### Searching crystals that contain chlorine for a target longitudinal speed of sound

Target: a longitudinal speed of sound of 3.33 km/s, within 0.10 km/s. Candidates: 15 crystals that contain chlorine. I calculate them one by one with MACE-MPA-0, in MACE 0.3.16.

From previous calculations, the candidates have the following volumes per atom:

```
candidate       structure  volume per atom (Å³)
Cs2NaLaCl6         P4/mmm                  35.3
YBi2ClO4           P4/mmm                  17.4
La2Br3Cl3             P-3                  29.8
AlCdS2Cl             P2/m                  23.9
CsRbPtCl6           F-43m                  32.6
MgZr2P3Cl          P4/mmm                  20.4
LaYBr3Cl3             P-6                  28.2
SnPbBiSbCl2O4          Cm                  19.8
GaAuAsCl       I2_12_12_1                  28.5
Cu2BiCl               R3m                  22.2
SrHgPCl              Pmm2                  30.2
NaLi5MnCl8           Immm                  19.7
Li10PNCl4              Pm                  16.3
Li6MnCl8            Fm-3m                  18.9
K2Na2HCl3          I4/mmm                  26.3
```

Among crystals that contain chlorine, a larger volume per atom has mostly gone with a lower longitudinal speed of sound in earlier results. This guides my choice.

Starting with Li10PNCl4: 5.69 km/s. The result is above the target, so the next pick has a larger volume per atom. That is LaYBr3Cl3, with 28.2 Å³, and it gives 3.26 km/s. That matches 3.33 km/s, so the search ends here.